The task was to determine the pressure that brings the volume per atom of Ti2NbAlC2 (P3m1) to 12.537 Å³ within 0.040 Å³. I used r2SCAN in the unnamed code for this. The calculations can only be carried out at 0, 3, 6, 9 and 12 GPa, so the answer is limited to these settings.

I began at 0 GPa, which gave 12.945 Å³. With the result too high, I relied on the fact that pressure lowers the volume per atom. That points towards 6 GPa, which gave 12.544 Å³. With this result the target is met within the tolerance, after two runs.